The goal is to find the share of Si replaced by Ge that brings the mean nearest-neighbour distance of Si (I4/mmm) to 2.379 Å, with a tolerance of 0.005 Å. Each run is an r2SCAN calculation in GPAW. You can only run the calculation at the following settings: 0, 37.5, 62.5, 87.5 and 100 %.

Starting at 0 %, we obtain 2.346 Å. With 37.5 %, the next run gives 2.381 Å. This is the only direction left, because the first run used the last setting at one end of the range and its value was too low. This lies within the tolerance of the target, so no further runs are needed.